Matching a required longitudinal speed of sound within a set of crystals that contain zinc

The question considered is which of 10 crystals that contain zinc reaches a longitudinal speed of sound of 4.4 km/s, with a tolerance of 0.1 km/s. The longitudinal speed of sound is computed candidate by candidate, with PET-MAD-S 1.6 in UPET 0.3.1. For reference, the volumes per atom of the candidates, taken from earlier calculations, are as follows.

```
candidate    structure  volume per atom (Å³)
Mg3Zn3Te5Se       P3m1                30.015
ZnGeN2            R-3m                 9.489
ZnCdHgTe3         P3m1                33.005
Y2ScZn8In         Pmm2                18.527
ZnSnTeSe        P4/mmm                25.460
MgHfZn4           Pmma                16.051
ZnCdW2O8            P2                11.749
TiZnTl2S4         C2/m                22.061
CsZnBi          P4/nmm                35.853
ZnAlInTe2S2         C2                27.689
```

For crystals that contain zinc, earlier results indicate that volume per atom and longitudinal speed of sound mostly move in opposite directions. Candidates with a larger volume per atom are therefore expected to have a lower longitudinal speed of sound.

For TiZnTl2S4, the first crystal calculated, the longitudinal speed of sound is 3.1 km/s. Since the result is below target, MgHfZn4 is chosen for its smaller volume per atom of 16.051 Å³. It gives 4.4 km/s. This value lies within the tolerance, which identifies the crystal sought. The search stops after two runs.